Screening crystals of three elements by density

This search goes through 13 crystals of three elements to find one with a density of 7.90 g/cm³ within 0.20 g/cm³. Candidates are calculated one by one using r2SCAN in VASP. Each candidate comes with a known mean atomic mass, listed below.

| candidate | mean atomic mass (u) |
|---|---|
| HfW2N3 (I4/mmm) | 98.0 |
| TiSi3O8 (P3) | 21.7 |
| YAlO3 (Imma) | 32.8 |
| Ti3SiC2 (P6_3/mmc) | 32.6 |
| Al2NiRh (P4/mmm) | 53.9 |
| TaNbP2 (C2) | 84.0 |
| Zn3Al2N4 (C2/c) | 34.0 |
| NaPSe2 (C2/m) | 53.0 |
| In2PN (R3m) | 68.7 |
| ZnCS3 (R-3c) | 34.7 |
| Ga3InB (Pm-3m) | 67.0 |
| YIn4N5 (I4/m) | 61.8 |
| MgPdBi (half-Heusler) | 113.2 |

Among crystals of three elements, a higher mean atomic mass mostly goes with a higher density, according to earlier results. That helps us decide which candidate to try.

First we calculate HfW2N3 and get 14.95 g/cm³.

To bring the result down, we choose ZnCS3, whose mean atomic mass of 34.7 u is lower. Its result is 3.34 g/cm³.

A linear estimate from the last two results points to a mean atomic mass of roughly 59.6 u. The closest candidate left is YIn4N5, at 61.8 u, which gives 7.84 g/cm³.

This is the one we were looking for, found after three runs.